## MnFe3 (R-3m): the share of Fe replaced by Co needed for a wanted maximum atomic spin moment

I search for the share of Fe replaced by Co that brings the maximum atomic spin moment of MnFe3 (R-3m) to 2.08 μB ± 0.03 μB, calculating with PBEsol in SIESTA. Runs are available at 0, 16.7, 50, 83.3 and 100 % and at no other settings.

Starting at 100 %, I get 2.72 μB.

My first run used the setting at one end of the range, and its result came out too high. That leaves only settings on one side, so I ran 50 % next, which gives 2.61 μB.

The value moved the right way but stopped short, so I try 16.7 %, further along. It gives 2.32 μB.

The last step went the right way but not far enough, so I go on to 0 %. It gives 2.07 μB.

This meets the target within the tolerance, which ends the search after four runs.

Exactly 2.08 μB would lie at roughly 0.7 %, interpolating between runs.